For 12 crystals of space group P-43m, the aim was to find one with a Grüneisen parameter of 0.352, within 0.030. The Grüneisen parameter was obtained one candidate at a time, with PBEsol in VASP 6.6.1. Listed below is the bulk modulus of each candidate, taken from earlier calculations.

| candidate | bulk modulus (GPa) |
|---|---|
| SiSn7 | 45.2 |
| Mg3HgTe4 | 37.5 |
| Cd3HgSe4 | 52.2 |
| ZnBe3Te4 | 57.9 |
| Ga4As3P | 73.1 |
| Cd3HgTe4 | 41.5 |
| Zn3HgSe4 | 61.5 |
| Zn4SeS3 | 75.4 |
| Li4Mg3ZnAs4 | 51.3 |
| Cd4TeS3 | 55.5 |
| Cd3HgS4 | 61.7 |
| Sc4Ni3PdSb4 | 113.6 |

In the search, use was made of earlier results for crystals of space group P-43m, which show that a larger Grüneisen parameter is mostly found together with a higher bulk modulus.

The first calculation was done for Li4Mg3ZnAs4 and gave a Grüneisen parameter of 1.229.

The result exceeded the target, and Mg3HgTe4, whose bulk modulus was 37.5 GPa, was chosen for its lower bulk modulus. It gave 0.357.

The tolerance is met, so this is the crystal that was being looked for.